### Biaxial strain in the (010) plane needed for a chosen density in Zn5CdO6 (Cm)

At which biaxial strain in the (010) plane does the density of Zn5CdO6 (Cm) reach 5.84 g/cm³, within 0.01 g/cm³? We answer this with PBE calculations in GPAW. Calculations exist for -4.5, -3, -1.5 and 0 % and for no other settings.

We start at 0 %. The result is 5.69 g/cm³. The current value is too low, and stretching a crystal usually lowers its density. We therefore try −1.5 % and get 5.77 g/cm³.

A straight line through the last two runs reaches the target near −2.8 %. The closest available setting is −3 %, which gives 5.84 g/cm³. That is close enough to 5.84 g/cm³. The search stops after three runs.